For HfRh3 (Cu3Au type), the biaxial strain in the (001) plane is to be found at which the maximum zone-centre phonon frequency without LO shift comes to 199.41 cm⁻¹ ± 0.40 cm⁻¹. Each setting is calculated with SevenNet-l3i5 in SevenNet. We can perform runs at -3.6, -2.4, -1.2 and 0 %, but at no other settings.

At −1.2 %, the starting point, the calculation gives 193.92 cm⁻¹. A second run at −3.6 % is needed, as the value is too low and one point alone cannot show which way to go. It yields 199.31 cm⁻¹. The deviation from the target is now within the tolerance. The search therefore ends after two runs.